# Finding the biaxial strain in its plane that gives WPCl (single layer) a chosen minimum optical phonon frequency

We want the biaxial strain in its plane that brings the minimum optical phonon frequency of WPCl (single layer) to 197.5 cm⁻¹. A deviation of up to 0.6 cm⁻¹ is accepted. The runs use PET-OMAD-S, in UPET 0.3.1. Runs are only possible at 0, +1, +2 and +4 %.

Run one, at 0 %, returns 203.1 cm⁻¹. The first setting was the outermost one available. Its value was too high. So the remaining choices all lie on one side. We try +1 % next and obtain 200.3 cm⁻¹. On a straight line through the last two results, the target lies at about +2.0 %. At +2 %, the nearest available setting, we get 197.2 cm⁻¹. This is within the tolerance, so the search ends.